Thickness of a film with (100) faces as a control on the band gap of Ga5As2P3 (C2)

We ask at which thickness of a film with (100) faces the band gap of Ga5As2P3 (C2) reaches 0.90 eV, within 0.01 eV, and answer this with PBEsol calculations in VASP. No settings other than 4.4, 8.7, 13.1 and 17.5 Å were considered in the runs.

At 17.5 Å, the initial run returns 0.96 eV. Starting from an end setting, the search obtained a value above the target, so only settings on the opposite side remain under consideration. Of these, 8.7 Å is taken next and gives 0.90 eV. That result is close enough to the target, so no further runs are needed. In total the search took two runs.